## Finding the right pressure for a chosen Fermi velocity in Ti2PN (P4/mmm)

We look for the pressure that gives Ti2PN (P4/mmm) a Fermi velocity of 5.70 ×10⁵ m/s, within 0.02 ×10⁵ m/s. Each run is an SCAN calculation in VASP 6.6.1. A separate method, PBE, was used earlier to relax the crystal structures. Runs were possible at a fixed set of settings only. These were 0, 3, 6, 9 and 12 GPa.

A first calculation at 3 GPa gives 5.53 ×10⁵ m/s. This falls short of the target. A single run cannot show the trend, so we test 6 GPa. It gives 5.62 ×10⁵ m/s. A linear estimate puts the target at roughly 8.7 GPa. We try 9 GPa, the nearest setting, and get 5.71 ×10⁵ m/s. This is close enough to the target of 5.70 ×10⁵ m/s. The search stops after three runs.